Finding the pressure that gives PbTe (rock salt) a chosen lattice parameter a

We look for the pressure that brings the lattice parameter a of PbTe (rock salt) to 6.352 Å, with a tolerance of 0.006 Å, using PBEsol calculations in VASP 6.6.1. The set of available settings is limited to 0, 1, 2 and 3 GPa.

A first run at 0 GPa yields 6.442 Å. Our value is too high. It is known that pressure usually shortens the lattice parameters, so the search continues with 2 GPa. This gives 6.356 Å. The target of 6.352 Å is met within the tolerance, and the search ends here.